Calculations with PBE in VASP seek the biaxial strain in the (001) plane at which the in-plane stress of SnSiO4 (Pmn2_1) equals -3.8 GPa, within 0.4 GPa. The possible settings are -1, -0.5, +0.5 and +1 %. Values between them were not calculated.

The first run, at +0.5 %, gives 1.8 GPa.

The last result was too high. In general, more stretching needs more tensile stress. This led to -1 % as the next setting, with a result of -3.6 GPa.

With -3.6 GPa at -1 %, the target is met. The search used two runs.